### How the share of V replaced by Zr was adjusted to set the lattice parameter a of V (bcc)

We searched for the share of V replaced by Zr at which V (bcc) had a lattice parameter a of 3.318 Å, allowing a deviation of 0.030 Å. All runs used MACE-MPA-0 in MACE. We restricted ourselves to 0, 25, 50, 75 and 100 %, because no calculations could be carried out at any other setting.

We started at 75 % and got 3.463 Å.

The value was above the target, but a single run did not show the direction to move in. We tried 50 % next and got 3.333 Å. That result fell within the tolerance of the target, and we ended the search after two runs.